The biaxial strain in the (0001) plane at which the maximum zone-centre phonon frequency without LO shift of Li3N (P6/mmm) reaches 674.5 cm⁻¹ within 0.9 cm⁻¹ is sought. It is determined by AM05 calculations with VASP. Calculations can be carried out only at -2, -1, 0, +1 and +2 %.

The calculation at 0 % yields 672.1 cm⁻¹. Too low. A second run at +2 % is needed to establish the direction and gives 680.8 cm⁻¹. A linear estimate from the last two runs puts the target near +0.6 %. At +1 %, the closest setting available, 676.5 cm⁻¹ is obtained. No setting meets the target. The target of 674.5 cm⁻¹ lies between the results for the neighbouring settings 0 % and +1 %, but neither result is within the tolerance. The closest is +1 %, with 676.5 cm⁻¹. A straight-line interpolation between the two reaches the target at about +0.5 %.